Our target is a lattice parameter a of 4.00 Å for AlNi2Cu4Pt (R-3m), within 0.01 Å. We vary the pressure and calculate each setting with EAM in LAMMPS. We restrict the search to 0, 3, 6 and 12 GPa, since these are the only settings at which a run is possible.

A first calculation at 0 GPa gives 4.11 Å. The value so far is too high. Since pressure usually shortens the lattice parameters, we move to 6 GPa, which gives 4.05 Å. A straight line through the last two runs reaches the target at about 11.0 GPa. The nearest available setting is 12 GPa, which gives 4.00 Å. The result matches 4.00 Å within the tolerance, which ends the search.